I search 9 crystals of three elements for an effective electron mass of 0.16 mₑ ± 0.02 mₑ, calculating one candidate after another with PBEsol in VASP. Earlier calculations give the minimum direct gap of each candidate:

```
candidate          minimum direct gap (eV)
Li5BrCl4 (R-3m)                       5.11
Pb5Te4Se (I4/mmm)                     0.39
YAlP2 (P3m1)                          1.52
NaIrS2 (P-3m1)                        1.19
Cd2PbSe3 (I-4m2)                      0.90
CsInI4 (Cmmm)                         1.07
LuPO4 (P6_222)                        5.33
Ag2WO4 (spinel)                       1.45
Mg2HgS3 (P3m1)                        1.05
```

Within crystals of three elements, earlier results link a larger minimum direct gap to a larger effective electron mass in most cases. I let this steer the search.

Starting with Li5BrCl4, I obtain 0.45 mₑ. That is too high, so I turn to a crystal with a smaller minimum direct gap: Ag2WO4, at 1.45 eV. It gives 0.58 mₑ. For Ag2WO4, the value went the wrong way, which shows that the minimum direct gap is only part of the picture. Since the result exceeds the target, the next candidate should have a smaller minimum direct gap. Pb5Te4Se is chosen (0.39 eV), and 0.15 mₑ is obtained. The result is close enough to 0.16 mₑ. I take this crystal as the answer.